To find which of 8 crystals of space group P3m1 that contain selenium has a volume per atom of 24.1 Å³ within 0.2 Å³, candidates are calculated one at a time with rVV10 in VASP. The candidates and their known mean atomic mass are as follows:

```
candidate  mean atomic mass (u)
ZrSeS                      67.4
WSnSeS3                    79.6
WMoTe2Se2                 115.5
HfSeS                      96.5
TiSeS                      53.0
Mo2Te3Se                  108.9
WSnTe2Se2                 119.3
TaWSe3S                   105.6
```

Among crystals of space group P3m1 that contain selenium, a higher mean atomic mass has mostly gone with a larger volume per atom in earlier results, and the search uses this as a guide. The search starts with WSnSeS3, whose volume per atom comes out as 22.1 Å³. Since the value is too low, the search turns to a higher mean atomic mass, choosing TaWSe3S (105.6 u). It gives 21.4 Å³. This step, to TaWSe3S, went against the rule of thumb and away from the target. The mean atomic mass is therefore not everything, and the search continues. To bring the value up, a crystal with a higher mean atomic mass is chosen: WMoTe2Se2, at 115.5 u. It gives 24.0 Å³. This is the crystal the search was looking for, found after three runs.